## Which of the crystals that contain oxygen has the wanted band gap

Among 14 crystals that contain oxygen, I looked for one with a band gap of 0.91 eV, give or take 0.20 eV. Each candidate was calculated separately with PBE+D3 in Quantum ESPRESSO. Earlier calculations give the following mean nearest-neighbour distance for the candidates:

| candidate | structure | mean nearest-neighbour distance (Å) |
|---|---|---|
| ZnSnO2 | P4mm | 2.08 |
| K2CaC2O6 | R-3m | 1.67 |
| Mg4SiSnO8 | F-43m | 1.88 |
| ZnO | zinc blende | 1.99 |
| BiPO4 | Cmcm | 1.70 |
| HgO | Pnma | 2.04 |
| CdCO3 | R-3c | 1.50 |
| ZnPb3O4 | P4mm | 2.23 |
| GeO2 | fluorite | 2.08 |
| In2CdO4 | spinel | 2.20 |
| AlCuO2 | P6_3/mmc | 1.89 |
| Al2O3 | R-3c | 1.87 |
| LiSbO2 | P3m1 | 2.10 |
| Ca2SiCO6 | R32 | 1.62 |

Earlier results for crystals that contain oxygen show that a larger mean nearest-neighbour distance mostly goes with a smaller band gap, so that's a useful guide for picking the next candidate.

First up: ZnSnO2, with a band gap of 1.49 eV.

Since the result is above the target, I picked a crystal with a larger mean nearest-neighbour distance, In2CdO4 with 2.20 Å, and got 0.99 eV.

This one meets the target of 0.91 eV, so the search ends here after two runs.